Finding the pressure that gives MgTiO3 (P4mm) the desired lattice parameter a

At which pressure does the lattice parameter a of MgTiO3 (P4mm) come to 3.6791 Å, within 0.0020 Å? The question was answered with r2SCAN calculations carried out in VASP 6.6.1. Runs are available at 0, 2.5, 5 and 10 GPa and at no other settings, which means the setting in question can only be one of these.

The first run, at 10 GPa, gives 3.6599 Å. It is known that pressure usually shortens the lattice parameters. With the current value too low, this pointed the search toward 5 GPa, and the run there gave 3.6687 Å. Drawing a straight line through the two most recent points puts the target at roughly -0.9 GPa, and the run at 0 GPa, the nearest available setting, yields 3.6940 Å. From a straight line through the last two runs, the target should be reached at about 2.9 GPa. The next run is therefore made at 2.5 GPa, the nearest setting available, and gives 3.6786 Å. Since the value is within the tolerance, the search ends at this run, having used four runs in total.